**Finding the biaxial strain in the (0001) plane that gives In3Te4 (R-3m) a chosen density**

For In3Te4 (R-3m), a density of 6.796 g/cm³ is targeted, with a tolerance of 0.007 g/cm³. The biaxial strain in the (0001) plane is varied, and each setting is calculated with LDA in SIESTA. Runs could be carried out at 0, +0.8, +1.6 and +2.4 % and at no other setting.

The search begins at +2.4 %, which gives 6.750 g/cm³.

The last result was too low. The correction follows from the fact that stretching a crystal usually lowers its density. The next run was made at +1.6 %. This gave 6.780 g/cm³.

A linear estimate puts the target at roughly +1.17 %. The nearest setting, +0.8 %, gives 6.815 g/cm³.

The target of 6.796 g/cm³ lies between the results for +0.8 % and +1.6 %. These two settings are neighbours among those available. Neither result lies within the tolerance. The closer of the two is +1.6 %, with 6.780 g/cm³. A straight line between the two results reaches the target at about +1.23 %.